There are 9 candidates, all crystals that contain gallium. The goal is a band gap of 2.37 eV, with a tolerance of 0.08 eV. Calculations use PBEsol0 in the unnamed plane-wave code, one crystal at a time. The geometries are PBE-relaxed. For every candidate, the mean atomic mass is already known:

| candidate | mean atomic mass (u) |
|---|---|
| Ga3InN4 (Amm2) | 47.5 |
| Ga3InP4 (Amm2) | 56.0 |
| Al3Ga2Sb2As3 (R3m) | 68.9 |
| Sc3AlGa2N6 (Cm) | 32.1 |
| Ga3InN4 (Pm) | 47.5 |
| Ga2SiGeO7 (Cm) | 32.0 |
| Al4GaAs4P (R3m) | 50.8 |
| LaGa2BiO6 (P-3m1) | 58.3 |
| ScGaInN3 (C2/m) | 45.3 |

Among crystals that contain gallium, a higher mean atomic mass mostly goes with a smaller band gap. Earlier results show this. The choice of candidate follows it. The first candidate is Sc3AlGa2N6. Its band gap comes out at 4.23 eV. Too high. Al4GaAs4P, with a higher mean atomic mass of 50.8 u, comes next. It yields 2.54 eV. By a linear estimate, the target lies near a mean atomic mass of 52.7 u. The next candidate is Ga3InP4 (56.0 u), the closest left. It gives 2.34 eV. This crystal meets the target of 2.37 eV. The search stops.